## Search among crystals that contain chlorine for a target band gap

For 10 crystals that contain chlorine, the question is which one has a band gap of 5.45 eV within 0.20 eV. Runs use PBEsol with FLEUR MaX-R8.1, one crystal at a time. The geometries were relaxed with r2SCAN prior to these calculations.

Candidates listed with their known mean atomic mass:

| candidate | structure | mean atomic mass (u) |
|---|---|---|
| Cs2Sn2IBr4Cl | P4/mmm | 98.52 |
| RbCl | rock salt | 60.46 |
| CaCl2 | Pbcn | 36.99 |
| PbHCl | P4/nmm | 81.22 |
| Cs2SnPbCl6 | Fm-3m | 80.44 |
| RbICl2 | R-3m | 70.82 |
| BiCl2F | P4/mmm | 74.72 |
| Cs2GeCl6 | Fm-3m | 61.24 |
| CaCl2 | rutile | 36.99 |
| Rb12IBr10Cl | C2/m | 82.79 |

In earlier results for crystals that contain chlorine, those whose mean atomic mass is higher mostly have a smaller band gap. The selection follows this rule, restricted to crystals that contain chlorine. First candidate: Cs2Sn2IBr4Cl, giving 0.46 eV. The next candidate, CaCl2 (Pbcn), has a lower mean atomic mass of 36.99 u and gives 5.49 eV. With this result the crystal meets the target of 5.45 eV, after two runs in all.